Among 12 point defects in crystals that contain tellurium, a crystal with a maximum gap near the Fermi level of 1.481 eV within 0.050 eV is sought. The maximum gap near the Fermi level is calculated for one candidate at a time, with PBE in VASP.

Values of change in volume per atom from earlier calculations are available for all candidates. They are given below.

| candidate | crystal structure | defect | change in volume (%) |
|---|---|---|---|
| Mg2ZnCd3Te6 | C222 | Ga-doped, cell of 24 atoms | 0.01 |
| LaCuTeO | P4/nmm | 25% Mg | 4.19 |
| CsLaZnTe3 | Cmcm | 25% Al | 1.15 |
| PbTe | rock salt | Cu-doped, cell of 32 atoms | -0.96 |
| Cd4TeSe3 | P3m1 | P-doped, +2.4% biaxial strain in the (0001) plane, cell of 32 atoms | -0.19 |
| Pb3TeSeS | P3m1 | Sb-doped, cell of 24 atoms | -1.04 |
| MgCdTe2 | P3m1 | 11.1% In | 1.10 |
| Li2MoSiTe6 | Cm | Se-doped, cell of 30 atoms | -1.01 |
| AlGaAg2Te4 | I-4 | Si-doped, cell of 32 atoms | 0.52 |
| CdTe | zinc blende | P-doped, cell of 32 atoms | -2.25 |
| Zn2Cd4Te3Se3 | Cm | 12.5% Al | -0.34 |
| CdPbTeSe | R3m | Br-doped, cell of 28 atoms | 0.27 |

A trend is known from earlier results for point defects in crystals that contain tellurium: a larger change in volume per atom mostly goes with a larger maximum gap near the Fermi level. It is applied here to guide the choice. For Se-doped Li2MoSiTe6, the first candidate, a maximum gap near the Fermi level of 0.238 eV is obtained. A larger change in volume per atom is sought because the last value is too low. The candidate CsLaZnTe3 with 25% Al (1.15 %) is taken and gives 1.457 eV. The target of 1.481 eV is met, so this is the crystal that was looked for.